## Screening aluminium-doped crystals that contain oxygen for a specified change in volume per atom

Among 12 aluminium-doped crystals that contain oxygen, a crystal is sought with a change in volume per atom of -1.3 %, within a tolerance of 0.1 %. The change in volume per atom of each candidate is calculated in turn with r2SCAN+rVV10, using the unnamed code.

Previous calculations supply the following values of the distance to the site's neighbours for the candidates.

```
candidate   crystal structure                      defect  mean distance to neighbours (Å)
Cd2SnO4                  Pbam  Al-doped, cell of 28 atoms                            1.952
Li2GeO3                Cmc2_1  Al-doped, cell of 36 atoms                            1.754
LiNbO3                    R3c  Al-doped, cell of 40 atoms                            1.922
MgZn2Hg3O6               P3m1  Al-doped, cell of 36 atoms                            1.805
CoPdO2                   R-3m  Al-doped, cell of 28 atoms                            1.877
PbO2                     Pbcn  Al-doped, cell of 24 atoms                            1.939
MgZnGeSnO6                 R3  Al-doped, cell of 40 atoms                            1.869
Mg2Zn5O7                  R3m  Al-doped, cell of 42 atoms                            1.802
In2SiGeO7                  Cm  Al-doped, cell of 44 atoms                            1.769
Ta2NiO6              P4_2/mnm  Al-doped, cell of 36 atoms                            1.950
BaZr2SnO6                Pmm2  Al-doped, cell of 40 atoms                            1.830
MnNiHO3                Cmc2_1  Al-doped, cell of 24 atoms                            1.867
```

Earlier results for aluminium-doped crystals that contain oxygen show that those with a larger distance to the site's neighbours mostly have a smaller change in volume per atom, and this guides the choice of candidates. The first candidate is Al-doped Cd2SnO4, for which the change in volume per atom comes out as -2.8 %. Since the value falls short of the target, the next candidate should have a smaller distance to the site's neighbours. The choice falls on Al-doped CoPdO2 (1.877 Å), which gives 0.2 %. Drawing a straight line through the two most recent results, the target corresponds to a distance to the site's neighbours of approximately 1.914 Å. The closest remaining candidate is Al-doped LiNbO3, at 1.922 Å, which gives -0.2 %. This result is too high, so a crystal with a larger distance to the site's neighbours is taken next: Al-doped Ta2NiO6, with a distance to the site's neighbours of 1.950 Å. It gives -1.2 %. This crystal is therefore the one sought, and the search ends.